The task is to tune the biaxial strain in the (001) plane for Y3Ge6N11 (P4bm) until its density is 5.485 g/cm³, give or take 0.008 g/cm³. Each run is a PET-OMAD-S+D3(BJ) calculation in UPET. The setting is limited to a fixed set. It can take 0, +0.5, +1 and +1.5 %, and nothing in between.

The search begins at +1.5 %, where the value is 5.433 g/cm³.

We try +0.5 % next, because the value is too low and stretching a crystal usually lowers its density. The run gives 5.534 g/cm³.

The last two runs define a straight line. It meets the target at roughly +0.99 %. At +1 %, the nearest setting, we get 5.482 g/cm³.

That is close enough to 5.485 g/cm³. We stop here.